Which share of Zn replaced by Hg yields the wanted Debye temperature for ZnSe (wurtzite)

Task: find the share of Zn replaced by Hg at which the Debye temperature of ZnSe (wurtzite) reaches 140 K, within 7 K. Calculations with r2SCAN in the unnamed code answer this. The available settings are 0, 25, 50, 75 and 100 %, and nothing in between can be run.

A first calculation at 0 % returns 278 K. Already at an end of the range, the first run gave a value that is too high. That leaves settings on one side only. Next is 25 %, which gives 227 K. The last two results, joined by a straight line, point to about 68 %. At 75 %, the closest setting, the value is 161 K. Drawing a straight line through the last two results puts the target at about 91 %. The run at 100 %, the nearest setting, gives 141 K. That is within the tolerance of the target, so the search ends.